The biaxial strain in the (001) plane at which the volume per atom of Li2O (antifluorite) reaches 8.113 Å³, within 0.020 Å³, is sought. It is determined by calculations with rigid-ion Morse in LAMMPS 22 Jul 2025. The available settings are restricted to -2, -1, 0, +1 and +2 %.

A first calculation is made at +2 %, with the result 8.381 Å³.

So far the value is too high. It is known that stretching a crystal usually gives it more volume, and the search is therefore moved to 0 %, where 8.236 Å³ results.

On a straight line through the last two results the target lies near −1.7 %. This is approximated by −2 %, which gives 8.084 Å³.

The results at −2 % and 0 % bracket the target. The next run, at −1 %, yields 8.160 Å³.

A setting that meets the tolerance is not found. The target, 8.113 Å³, is bracketed by the results for the neighbouring settings −2 % and −1 %. The closer of these is −2 %, which gives 8.084 Å³. An estimate of about −1.6 % for the setting that would reach the target is obtained by linear interpolation.